Our aim was to tune the share of N replaced by As until the lattice parameter a of InAlN2 (P3m1) came within 0.04 Å of 3.55 Å. All runs were done in VASP with PBEsol. Only the settings 0, 12.5, 50, 75 and 100 % were possible for the runs.

The run at 75 % comes out at 3.95 Å. The result is too high. With only one point the direction is unclear, so we checked 12.5 % as well: 3.41 Å. The target lies between the results at 12.5 % and 75 %, so we tried 50 %, which lies between them. It gives 3.56 Å. That is within the tolerance, so the search stops here. Interpolated from our runs, the setting for exactly 3.55 Å is about 47.5 %.